Films that contain nitrogen: finding a crystal by its band gap

Here the target is a band gap of 3.32 eV, within 0.10 eV. There are 12 films that contain nitrogen to choose from. We work through them one at a time with PBEsol in GPAW 26.7.0.

Earlier calculations give the mean nearest-neighbour distance of each candidate. They are listed below.

| candidate | crystal structure | film | mean nearest-neighbour distance (Å) |
|---|---|---|---|
| BN(10-10) | wurtzite | 8.8 Å | 1.496 |
| ScAlInN3(11-20) | P3m1 | 6.2 Å | 2.016 |
| WMoN2(100) | Imm2 | 4.3 Å | 2.074 |
| Ca2BrN(11-20) | R-3m | 5.5 Å | 2.457 |
| Nb2CN(100) | Imm2 | 8.9 Å | 2.134 |
| NaNO2(110) | Imm2 | 14.8 Å | 1.554 |
| Ti2N(001) | I4_1/amd | 8.8 Å | 2.045 |
| TaNbN2(100) | Imm2 | 5.9 Å | 2.099 |
| Si2CN4(100) | Aea2 | 5.5 Å | 1.468 |
| Ti2CN(010) | Pmmn | 4.2 Å | 2.060 |
| Ca3BN3(110) | P4/mmm | 10.0 Å | 1.882 |
| MoN(110) | I4/mmm | 4.0 Å | 1.955 |

We use a rule from earlier results for films that contain nitrogen. A larger mean nearest-neighbour distance usually comes with a smaller band gap. This guides the choice.

First up is TaNbN2(100), with a result of 0.00 eV. This is below the target. Next comes BN(10-10), whose mean nearest-neighbour distance is smaller: 1.496 Å. It gives 3.69 eV. The last two results, joined by a straight line, point to a mean nearest-neighbour distance of roughly 1.556 Å. Next: NaNO2(110) (1.554 Å), result 2.39 eV. The search ends here without a match. The results so far and the rule behind the search suggest that the wanted crystal should have a mean nearest-neighbour distance between 1.496 Å and 1.554 Å. None of the untried candidates falls in that range. The closest result was that of BN(10-10), at 3.69 eV.